**Share of Zn replaced by Cd as a control parameter for the lattice parameter a of MgZn5O6 (P31m)**

At which share of Zn replaced by Cd does MgZn5O6 (P31m) reach a lattice parameter a of 6.01 Å, within 0.03 Å? We determine this by SevenNet-0 calculations with SevenNet. For this question, only the settings 0, 20, 60, 80 and 100 % are open to us in the runs.

At 80 %, the first calculation gives 6.14 Å. This is too high, and one point alone does not tell us which way to move. The second run, at 60 %, gives 6.02 Å. Since this value is within the tolerance, we stop here, after two runs.